Locating a crystal of specified surface energy among films with (0001) faces that contain cobalt

This entry seeks a crystal with a surface energy of 2.463 J/m², within 0.060 J/m², among 12 films with (0001) faces that contain cobalt. Each candidate is calculated in turn with PBEsol, using VASP.

The following table gives, for each candidate, the mean nearest-neighbour distance as found in earlier calculations.

```json
[
  {"candidate": "CoNi3(0001)", "crystal structure": "P6_3/mmc", "film": "6.0 Å", "mean nearest-neighbour distance (Å)": 2.42},
  {"candidate": "Co(0001)", "crystal structure": "P6_3/mmc", "film": "9.9 Å", "mean nearest-neighbour distance (Å)": 2.40},
  {"candidate": "CoIr2(0001)", "crystal structure": "CdI2 type", "film": "12.7 Å", "mean nearest-neighbour distance (Å)": 2.54},
  {"candidate": "Co3Mo(0001)", "crystal structure": "P6_3/mmc", "film": "8.1 Å", "mean nearest-neighbour distance (Å)": 2.43},
  {"candidate": "TiCoO3(0001)", "crystal structure": "R-3", "film": "9.2 Å", "mean nearest-neighbour distance (Å)": 1.88},
  {"candidate": "AlCoO3(0001)", "crystal structure": "R-3", "film": "8.6 Å", "mean nearest-neighbour distance (Å)": 1.83},
  {"candidate": "Co2Ru(0001)", "crystal structure": "CdI2 type", "film": "12.2 Å", "mean nearest-neighbour distance (Å)": 2.47},
  {"candidate": "Co2Ni(0001)", "crystal structure": "CdI2 type", "film": "18.0 Å", "mean nearest-neighbour distance (Å)": 2.42},
  {"candidate": "CoNi2(0001)", "crystal structure": "CdI2 type", "film": "6.0 Å", "mean nearest-neighbour distance (Å)": 2.42},
  {"candidate": "FeCo2(0001)", "crystal structure": "P-3m1", "film": "12.1 Å", "mean nearest-neighbour distance (Å)": 2.45},
  {"candidate": "GaCo3(0001)", "crystal structure": "P6_3/mmc", "film": "8.1 Å", "mean nearest-neighbour distance (Å)": 2.44},
  {"candidate": "Ta2Co9Mo(0001)", "crystal structure": "R-3m", "film": "18.4 Å", "mean nearest-neighbour distance (Å)": 2.45}
]
```

Earlier results for films with (0001) faces that contain cobalt show that those with a larger mean nearest-neighbour distance mostly have a higher surface energy. This guides the choice of candidate.

1. Co3Mo(0001) is taken first. Its surface energy is 3.022 J/m².
2. The value lies above the target, so Co(0001), whose mean nearest-neighbour distance of 2.40 Å is smaller, is calculated next, giving 2.482 J/m².

As the value meets the target of 2.463 J/m² within the tolerance, the search ends with this crystal.